The question considered here is which of 10 crystals that contain molybdenum has a minimum direct gap of 0.4 eV, within 0.1 eV. The minimum direct gap is calculated for one candidate at a time with r2SCAN+rVV10 in VASP 6.6.1. The table below gives, for each candidate, the volume per atom obtained in earlier calculations.

| candidate | volume per atom (Å³) |
|---|---|
| MoSnS4 (P-6m2) | 20.17 |
| WMo3O12 (Amm2) | 12.22 |
| MoAsBr (R3m) | 20.68 |
| MoTeSe (Cm) | 23.31 |
| MoSeS (P-6m2) | 19.32 |
| CrMoO6 (Amm2) | 13.83 |
| Mo3SnS8 (P-6m2) | 19.11 |
| WMo3Te6Se2 (P3m1) | 24.44 |
| W3MoS8 (Imm2) | 18.06 |
| MoTeSe (P6_3mc) | 23.05 |

Among crystals that contain molybdenum, a larger volume per atom has generally gone together with a smaller minimum direct gap in earlier results, and the search makes use of this.

The first candidate is W3MoS8, for which the minimum direct gap comes out as 1.7 eV. A larger volume per atom is called for, as the last value was too high. For WMo3Te6Se2, with a volume per atom of 24.44 Å³, the calculation gives 0.4 eV. The search thus ends with this crystal, whose value matches the target of 0.4 eV within the tolerance.